Locating a crystal with a specified work function among films with (100) faces

The aim is to find, among 16 films with (100) faces, one with a work function of 4.1 eV within 0.1 eV. Candidates are calculated one by one using PBEsol in GPAW. Each candidate's mean nearest-neighbour distance has already been calculated. The values are summarised in the table below.

| candidate | crystal structure | film | mean nearest-neighbour distance (Å) |
|---|---|---|---|
| VMnO4(100) | Cmmm | 6.3 Å | 1.8098 |
| AlInBAs3(100) | Imm2 | 5.7 Å | 2.3108 |
| Na2AlSi2Sn(100) | – | 8 Å, Sn at the surface | 2.7191 |
| ZnAl4Ni(100) | I422 | 6.0 Å | 2.4017 |
| WP2(100) | C2/m | 7.4 Å | 2.4153 |
| HfTiSi2Ge2(100) | C2 | 4.3 Å | 2.5033 |
| CaGeBP(100) | P4/nmm | 8.0 Å | 2.1892 |
| KCo2SbAs(100) | I4mm | 7.6 Å | 2.5088 |
| Mo2AsP(100) | Pmn2_1 | 9.8 Å | 2.4213 |
| NiPd2RuGe2(100) | P4/nmm | 3.6 Å | 2.4483 |
| ScAu2(100) | I4/mmm | 7.0 Å | 2.7537 |
| TiGe2(100) | Fddd | 6.2 Å | 2.5463 |
| Si3C(100) | Pmn2_1 | 8.4 Å | 1.8602 |
| Si5Ge3C2(100) | Imm2 | 7.0 Å | 2.0675 |
| CoNiSiGe(100) | P2_1 | 4.5 Å | 2.3292 |
| MgInPd6(100) | – | 8 Å, Mg at the surface | 2.7055 |

For films with (100) faces, earlier calculations indicate that a smaller work function mostly accompanies a larger mean nearest-neighbour distance. The candidates are ranked accordingly.

The first candidate is Na2AlSi2Sn(100), with a calculated work function of 3.6 eV. Since the value is too low, HfTiSi2Ge2(100) is tried next because of its smaller mean nearest-neighbour distance of 2.5033 Å. Its result is 4.3 eV. A linear estimate from the last two results suggests a mean nearest-neighbour distance of roughly 2.5650 Å. The nearest remaining candidate is TiGe2(100), at 2.5463 Å, which yields 4.1 eV. This is the crystal the search was looking for, so it ends here.